The question here is at which strain along [1-100] under uniaxial stress the mean nearest-neighbour distance of HfMoN2 (P-6m2) reaches 2.0813 Å, within 0.0002 Å. We answer it with PBEsol calculations in VASP 6.6.1. Only the settings -1.6, -0.8, 0, +0.8 and +1.6 % were available for the runs.

At −1.6 %, the starting point, the result is 2.0715 Å.

Because stretching a crystal usually moves its atoms apart, a result that is too low tells us which side of the range to try next. We therefore choose 0 % and obtain 2.0813 Å. This is within the tolerance of the target, so the search ends here.